# Search among crystals of space group Pm for a given maximum zone-centre phonon frequency without LO shift

Target: a maximum zone-centre phonon frequency without LO shift of 1025.4 cm⁻¹ within 30.0 cm⁻¹, among 10 crystals of space group Pm. Each candidate is calculated in turn with SevenNet-l3i5+D3(BJ) in SevenNet.

Known mean atomic mass of each candidate:

| candidate | mean atomic mass (u) |
|---|---|
| ZrSi4GeN8 | 28 |
| La2Sc2N3F3 | 47 |
| ZnSn5O6 | 63 |
| La2Lu2N3F3 | 73 |
| WMoSe2S2 | 84 |
| NaCuH2S2 | 25 |
| BiSb3Te4Se2 | 124 |
| GaInSe2 | 86 |
| SiGePb2O8 | 54 |
| ZnHg5S6 | 105 |

Previous results for crystals of space group Pm mostly pair a higher mean atomic mass with a lower maximum zone-centre phonon frequency without LO shift, and candidates are chosen accordingly.

The first candidate, La2Sc2N3F3, gives 663.0 cm⁻¹.

Below the target, so a lower mean atomic mass is tried next. ZrSi4GeN8, at 28 u, gives 1032.1 cm⁻¹.

This crystal is the one looked for, and the search ends here.